Finding a crystal with a chosen elastic constant C44 among crystals that contain oxygen

Which of these 12 crystals that contain oxygen has an elastic constant C44 of 78.45 GPa, within 3.00 GPa? I calculate the elastic constant C44 one candidate at a time, with MACE-MPA-0 in MACE. Each candidate's formation energy, taken from earlier calculations, is shown below.

```
candidate             formation energy (eV/atom)
SiGeO4 (I-4m2)                             -2.20
SrCaSb4O12 (P-31m)                         -2.10
InCd2AsO2 (I4/mmm)                         -0.66
Y2TeO6 (R-3)                               -2.60
HfAl2SnO6 (R3)                             -2.74
In2AgAuO4 (P-6m2)                          -1.15
KTe2O6 (Fd-3m)                             -1.35
Rb2KTa2NbO9 (P3m1)                         -2.68
CaNbNO2 (P4mm)                             -2.26
YTaSiGeO8 (I-4m2)                          -2.81
Ba4Zr3SnO12 (P4/mmm)                       -3.12
Ba2Hf3PbO9 (P4/mmm)                        -3.25
```

For crystals that contain oxygen, I know from earlier results that the elastic constant C44 is mostly lower when the formation energy is higher. I pick candidates accordingly. The first calculation, for Y2TeO6, gives 35.58 GPa. That is below the target. Next is Ba2Hf3PbO9, with a lower formation energy of -3.25 eV/atom. Result: 83.31 GPa. The last two results, joined by a straight line, point to a formation energy of about -3.18 eV/atom. I pick Ba4Zr3SnO12, at -3.12 eV/atom, and get 76.96 GPa. So this is the one, and I stop here.